Which of 10 crystals that contain nickel has a volume per atom of 16.917 Å³, within 0.300 Å³? The volume per atom is calculated for one candidate at a time with r2SCAN+rVV10 in VASP. The mean atomic mass of each candidate is already known and listed below.

```
candidate           mean atomic mass (u)
CoNi2Si6 (P-3m1)                      38
NiTe2 (CdI2 type)                    105
NiH12N6O4 (C2/m)                      10
HfNi2Si2 (I4/mmm)                     70
NiAg3 (Cu3Au type)                    96
GaNi3 (Cu3Au type)                    61
NbCo2Ni (P4/mmm)                      67
NiSe2 (Pa-3)                          72
Al2Ni (I4/mmm)                        38
NiPS4 (C2/m)                          36
```

Within crystals that contain nickel, earlier results link a higher mean atomic mass to a larger volume per atom in most cases. This points the search to the next candidate. Starting with NiH12N6O4, we obtain a volume per atom of 7.825 Å³. To raise the result, we choose NiSe2, whose mean atomic mass of 72 u is higher. The calculation gives 17.062 Å³. The search stops here, since this crystal meets the requirement. It took two runs.